The aim was to find the strain along [0001] under uniaxial stress that brings the minimum direct gap of GaAlP2 (P3m1) to 2.430 eV, within 0.009 eV. The calculations used HSE06@PBE in GPAW. All structures were first relaxed with LDA, a method other than the one used here. No setting other than -1.5, 0, +1.5 and +3 % is accessible to the calculations.

A first calculation at 0 % yielded 2.538 eV.

The value was too high, but one run cannot show the direction. We therefore ran a second calculation at -1.5 % and obtained 2.434 eV.

This lies within the tolerance of the target value. No further runs are needed.